Using LDA in GPAW, I looked for the share of O replaced by N at which the gap between filled and empty levels of Ta2O5 (Cmmm) equals -0.01 eV to within 0.10 eV. The settings available to me were limited to 0, 5, 10 and 20 %.

The first calculation, at 0 %, comes out at 2.11 eV. At the edge of the available range, the first setting gives a value above the target. The search is thus restricted to one side. Setting 5 % is tried next and yields 0.69 eV.

The direction was right, the distance too short. At 10 %, further on, I get 0.66 eV. Right direction, not far enough. The next run, at 20 %, gives 0.00 eV. This falls within the tolerance, and I stopped there.

Laid out in one place, and in the order in which they were made, the runs look like this.

| share replaced (%) | gap between filled and empty levels (eV) |
|---|---|
| 0 | 2.11 |
| 5 | 0.69 |
| 10 | 0.66 |
| 20 | 0.00 |